## Control of the pressure to set the elastic constant C12 of Mg2Si (antifluorite)

For Mg2Si (antifluorite), the pressure required for an elastic constant C12 of 34 GPa within 1 GPa is located by successive PBEsol runs in VASP 6.6.1. Calculations are available only at the following settings: 0, 2, 4 and 6 GPa.

The first setting, 0 GPa, yields 25 GPa.

An extreme setting was tried first. Its result was too low, which leaves only the settings on one side of it. Of these, 2 GPa is run next and gives 32 GPa.

The change was in the right direction but insufficient. Continuing to 4 GPa gives 38 GPa.

No setting meets the tolerance. The target of 34 GPa lies between the results for 2 GPa and 4 GPa, which are neighbouring settings, but neither result is close enough. The closest is 2 GPa, at 32 GPa. Linear interpolation between the two places the target at about 2.7 GPa.

All runs described above are listed below in the order performed.

```
pressure (GPa),C12 (GPa)
0,25
2,32
4,38
```